# Biaxial strain in the (010) plane as a means to set the mean nearest-neighbour distance of LuYTa2O8 (P2)

For LuYTa2O8 (P2), the mean nearest-neighbour distance is to reach 1.9706 Å, within 0.0010 Å. The biaxial strain in the (010) plane needed for this is found with MACE-MPA-0+D3(BJ) calculations in MACE 0.3.16. Runs are available only at -2.4, -1.2, 0, +1.2 and +2.4 %.

The search starts at 0 %. This gives 1.9793 Å. The result so far is too high. Since stretching a crystal usually moves its atoms apart, the next setting is −2.4 %. It gives 1.9632 Å.

By a linear estimate from the last two runs, the target lies at about −1.3 %. The next run is at −1.2 %, the closest setting. It gives 1.9709 Å. This lies close enough to the target of 1.9706 Å. The search stops after three runs.